**Searching crystals of two elements for a target mean nearest-neighbour distance**

Using VASP with SCAN, mean nearest-neighbour distance is calculated candidate by candidate to find which of 13 crystals of two elements reaches 2.70 Å within 0.04 Å. The table below lists the known mean atomic mass of every candidate.

| candidate | mean atomic mass (u) |
|---|---|
| SrCl2 (Pnnm) | 52.8 |
| MgS (wurtzite) | 28.2 |
| ScN (P6_3/mmc) | 29.5 |
| InI (Cmcm) | 120.9 |
| Si5Sn (I-4m2) | 43.2 |
| BP (wurtzite) | 20.9 |
| MgCl2 (Pnnm) | 31.7 |
| GeSn (P2_1) | 95.7 |
| PtTe (P4_2/mmc) | 161.3 |
| WMo (Cmmm) | 139.9 |
| CsI (CsCl type) | 129.9 |
| HfCo (CsCl type) | 118.7 |
| NbN (I4_1md) | 53.5 |

Guided by earlier results for crystals of two elements, in which a higher mean atomic mass mostly accompanies a larger mean nearest-neighbour distance, the search picks candidates accordingly. The first candidate, BP, gives a mean nearest-neighbour distance of 1.95 Å. A higher mean atomic mass is needed, and HfCo (118.7 u) is calculated next, returning 2.72 Å. The result matches the target of 2.70 Å, so this crystal is the one sought.